Finding the biaxial strain in the (0001) plane that gives SrRu2O6 (P-31m) the volume per atom we want

We want to find the biaxial strain in the (0001) plane at which SrRu2O6 (P-31m) has a volume per atom of 13.33 Å³, give or take 0.02 Å³. To get there, we run PET-MAD-S 1.6+D3(BJ) in UPET 0.3.1. Keep in mind that the choices are -4.5, -3, -1.5 and 0 %. We can't do a run at any other setting.

We start at 0 % and get 13.43 Å³.

We know that stretching a crystal usually gives it more volume. With the current value too high, the sensible next step is -1.5 %, and that gives 13.33 Å³. So we're within the tolerance, and that ends the search.